Finding the strain along [100] under uniaxial stress that gives Al3As2P (Imm2) a chosen minimum direct gap

At what strain along [100] under uniaxial stress does the minimum direct gap of Al3As2P (Imm2) reach 1.56 eV, to within 0.01 eV? We answer this with calculations using PBE in FLEUR. Only the settings -1, 0, +1 and +2 % are open to calculation, and no values in between can be tried.

At +2 %, the starting point, the result is 1.68 eV. Starting at an end of the range gave a value that was too high. That leaves a single direction to search in, and the next choice is +1 %. It yields 1.66 eV. The result has moved towards the target without reaching it, so we go further, to 0 %, and find 1.62 eV. A linear estimate from the last two runs puts the target near −1.5 %. The nearest setting we can use is −1 %, and it gives 1.56 eV. The search is finished, since this value is close enough to 1.56 eV. It took four runs.